## On the biaxial strain in the (001) plane required for a given volume per atom of CsI (rock salt)

The question is at which biaxial strain in the (001) plane the volume per atom of CsI (rock salt) reaches 53.910 Å³, within 0.300 Å³. I approached it with PBEsol calculations in Quantum ESPRESSO. Runs are possible at -3, -1.5, 0, +1.5 and +3 % and at no other settings.

At 0 %, the calculation gives 55.566 Å³. At this point the result is too high. It is known that stretching a crystal usually gives it more volume, so the search moves to -1.5 %. This gives 54.086 Å³. This agrees with 53.910 Å³ within the tolerance, so no further runs are needed.